# Finding the share of Ir replaced by Pt that gives Al3Ir (P6_3/mmc) a chosen lattice parameter c

Target: a lattice parameter c of 7.707 Å for Al3Ir (P6_3/mmc), within 0.001 Å, reached by adjusting the share of Ir replaced by Pt. Method: PBEsol, in the unnamed plane-wave code. We can perform runs at 0, 5.56, 12.5 and 25 %, but at no other settings.

Starting at 5.56 %, the result is 7.732 Å.
A second run at 0 % is needed, as the value is too high and one point alone cannot show which way to go. It yields 7.734 Å.
Since the step led away from the target, the direction is reversed and 12.5 % is tried. It yields 7.728 Å.
The last step went the right way but not far enough, so the next run is at 25 %, further on. It gives 7.707 Å.
The deviation from the target is now within the tolerance. The search therefore ends after four runs.

For reference, every run from the steps above is collected here in the order it was made.

| share replaced (%) | c (Å) |
|---|---|
| 5.56 | 7.732 |
| 0 | 7.734 |
| 12.5 | 7.728 |
| 25 | 7.707 |